At which shear strain between [001] and [010] does the mean nearest-neighbour distance of Hf2Ti2Si3Ge (Pm) come to 2.5302 Å, to within 0.0020 Å? This question is addressed through PBE calculations carried out in VASP 6.6.1. Only the settings 0, +1.8, +3.6 and +5.4 % are open to calculation in the present work.

The initial run was made at 0 % and produced 2.5664 Å. The first run used the setting at one end of the range, and its value came out too high. That leaves only the settings on one side, so +1.8 % is tried next. It gives 2.5565 Å.

A linear estimate from the last two results places the target at about +6.6 %. The run was made at +5.4 %, the closest setting available, and yielded 2.5303 Å. This value agrees with the target of 2.5302 Å within the tolerance, and the search ends here.

A summary of every run described above follows, listed in the order in which the runs were completed.

```
strain (%)  mean nearest-neighbour distance (Å)
0                                        2.5664
1.8                                      2.5565
5.4                                      2.5303
```